Using VASP with PBEsol, candidates among 15 crystals that contain sulfur are calculated one by one until one has a basal-plane lattice thermal conductivity at 300 K of 10.06 W/(m K), within 0.90 W/(m K). Listed here: transverse speed of sound for every candidate, taken from earlier calculations.

```
candidate  structure  transverse speed of sound (km/s)
Zn2BeS3         P3m1                               3.3
LiNbS2      P6_3/mmc                               3.8
Li4SeS        P4/mmm                               3.6
ScBS3           R-3c                               3.5
Cd2TeS         P-4m2                               1.7
MgZnS2         P-4m2                               2.8
MgHg2S3        I-4m2                               1.7
Cd3HgS4        P-4m2                               1.8
MgCdSeS         P3m1                               2.0
ZnBeS2         P-4m2                               3.7
ZnBeS2         I-42d                               3.7
Zn2CdS3        I-4m2                               2.5
MgBeCdS3        P3m1                               2.4
Al2S3           R-3c                               4.4
ZnHgS2        P6_3mc                               1.9
```

Choice of candidate uses a trend from earlier results: among crystals that contain sulfur, those with a higher transverse speed of sound mostly have a higher basal-plane lattice thermal conductivity at 300 K.

For LiNbS2, taken first, the basal-plane lattice thermal conductivity at 300 K is 21.27 W/(m K). To bring the value down, MgZnS2 is chosen (transverse speed of sound 2.8 km/s, lower). Result: 17.92 W/(m K). Since the value is too high, a crystal with a lower transverse speed of sound is chosen next. This is MgCdSeS, with 2.0 km/s, and it gives 9.37 W/(m K). Close enough to 10.06 W/(m K), so this crystal is the answer. Stopped after three runs.